### Finding the share of Bi replaced by Sb at which SrHfBi6 (P4/mmm) reaches a target density

To find the share of Bi replaced by Sb that gives SrHfBi6 (P4/mmm) a density of 9.01 g/cm³ (within 0.10 g/cm³), I ran a series of PBEsol calculations in VASP. Runs can be set up at 0, 33.3, 66.7, 83.3 and 100 %, but not at any setting other than these.

A first run at 0 % comes out at 10.80 g/cm³.

The first run used a setting at one end of the range, and its value came out too high. That leaves only the settings on one side, so the next run uses 66.7 %. It gives 8.95 g/cm³. This result is close enough to 9.01 g/cm³, and the search ends after two runs.